The electronic permittivity of crystals of space group C2 and a search for a set value

There are 13 crystals of space group C2 to choose from. We want one with an electronic permittivity of 3.500, give or take 0.200. We calculate one candidate at a time with PBEsol in the unnamed code.

Earlier calculations give the minimum direct gap for each candidate. They are listed in the table below.

| candidate | minimum direct gap (eV) |
|---|---|
| Na2Al2SeS3 | 3.23 |
| Be2Cd2Te3Se | 1.54 |
| Li2In2SeS3 | 1.96 |
| Si3Ge3N8 | 3.01 |
| Al2Ag2SeS3 | 1.62 |
| Cu2B2SeS3 | 1.45 |
| InPSe2S2 | 1.87 |
| Lu4S5O | 2.36 |
| Y2TaNbO8 | 3.89 |
| Al2Au2SeS3 | 1.85 |
| Li2Al2SeS3 | 3.20 |
| Al3Ga2P5 | 1.96 |
| YScSi2O7 | 4.94 |

For crystals of space group C2, earlier results show that the minimum direct gap and the electronic permittivity mostly move in opposite ways. So a larger minimum direct gap points to a lower electronic permittivity. I chose candidates with this in mind.

First we calculate Na2Al2SeS3. It gives 4.343. Since the result is too high, we look for a larger minimum direct gap. Y2TaNbO8 has 3.89 eV. Its result is 4.817. Y2TaNbO8 did not behave as expected. Its result is further from the target. This shows that minimum direct gap is not the only factor. We keep searching. Since the result is too high, we look for a larger minimum direct gap. YScSi2O7 has 4.94 eV. Its result is 3.464. That matches the target of 3.500 within the tolerance. The search ends with this crystal.